The task is to find the pressure at which the band gap of Ga2O3 (C2/m) reaches 2.03 eV, to within 0.01 eV. Calculations with PBE in VASP 6.6.1 are used to answer it. The settings that can be calculated are 0, 1.5, 3 and 6 GPa. Values in between cannot be run.

We began at 0 GPa, which gives 1.96 eV. Starting from an extreme setting produced a value that is too low, so every remaining candidate lies on the opposite side. Running 3 GPa next yields 2.10 eV. On a linear estimate the target lies at roughly 1.5 GPa, so the next run was at 1.5 GPa. It gives 2.03 eV. That is within tolerance. The required setting is 1.5 GPa, giving 2.03 eV against a target of 2.03 eV, found in three runs.